Screening crystals that contain potassium for a target density of states near the Fermi level

The question is which of 10 crystals that contain potassium has a density of states near the Fermi level of 0.391 states/eV per atom, within 0.010 states/eV per atom. The density of states near the Fermi level is calculated with revTPSS in VASP 6.6.1, one candidate after the other. Structure relaxation was done with r2SCAN prior to the calculations listed here.

For all candidates, the mean atomic mass is known in advance:

```
candidate          mean atomic mass (u)
K2ZrMoO6 (P4/mmm)                 36.14
KSrTaNbO6 (F-43m)                 49.66
K2HfMoO6 (P4/mmm)                 44.86
K2ZrWO6 (P4/mmm)                  44.93
K2TiMoO6 (P4/mmm)                 31.80
KSn2As2 (R-3m)                    85.27
KSrNbBiO6 (F-43m)                 52.46
KLaAs (Imm2)                      84.31
K2TaBiO6 (Amm2)                   56.41
KSrNbSbO6 (F-43m)                 43.74
```

For crystals that contain potassium, earlier results link the two properties. Those with a higher mean atomic mass mostly have a higher density of states near the Fermi level. The next candidate is chosen on this basis. First candidate: K2TiMoO6. Result: 0.093 states/eV per atom. This falls short. The next candidate, K2TaBiO6, has a higher mean atomic mass of 56.41 u. Its result is 0.224 states/eV per atom. The result is below the target. Next is KLaAs, whose mean atomic mass is higher, at 84.31 u. It gives 0.602 states/eV per atom. No crystal was found. The mean atomic mass of the wanted crystal is expected to lie between 56.41 u and 84.31 u, given the results and the rule that guided the search. None of the remaining candidates falls there. The nearest value came from K2TaBiO6: 0.224 states/eV per atom. The search used three runs in total.